This search concerns 12 crystals of space group P4mm, of which one with a density within 0.1 g/cm³ of 1.4 g/cm³ is to be found. Each candidate is evaluated separately in VASP with PBE. The mean atomic mass is known for all candidates, as shown in the table.

```
candidate  mean atomic mass (u)
CsBe3Ag                      54
Ga2PdS2                      62
BeCd2Se3                     78
Be6N                         10
ZrGa2S2                      59
Si3Bi2Te2                   108
ReP2                         83
Rb2ZrH4                      38
Ti2B3                        26
C                            12
PdCl4                        50
MgCd2O3                      50
```

Earlier results for crystals of space group P4mm show that those with a higher mean atomic mass mostly have a higher density. This is used to guide the choice of candidates. A first calculation for C gave a density of 2.3 g/cm³. To bring the value down, the search moved to a lower mean atomic mass: Be6N, with 10 u, gave 1.4 g/cm³. This is within the tolerance of the target, so this crystal is the one sought, and the search was ended after two runs.